Dependence of the basal-plane phonon-limited resistivity at 300 K of Ti (hcp) on pressure

The question is which pressure brings the basal-plane phonon-limited resistivity at 300 K of Ti (hcp) to 50.36 μΩ cm, within 0.30 μΩ cm. It is answered by PBEsol calculations carried out with the unnamed code. Runs are available at 0, 3, 6, 9 and 12 GPa and at no intermediate or further settings.

Starting at 6 GPa, the calculated value is 48.42 μΩ cm. The first value is under the target. To find which way to go, 12 GPa is tried next, which gives 46.23 μΩ cm. Drawing a straight line through the last two points puts the target near 0.7 GPa. The run at 0 GPa, the nearest available setting, gives 52.80 μΩ cm. The target falls between the values at 0 GPa and 6 GPa. The intermediate setting 3 GPa gives 50.23 μΩ cm. This is within the tolerance, so the search ends after four runs. An interpolation between the runs gives about 2.85 GPa for exactly 50.36 μΩ cm.

All runs described above are summarised in the following table in chronological order.

```
pressure (GPa)  basal-plane phonon-limited resistivity at 300 K (μΩ cm)
6                                                                 48.42
12                                                                46.23
0                                                                 52.80
3                                                                 50.23
```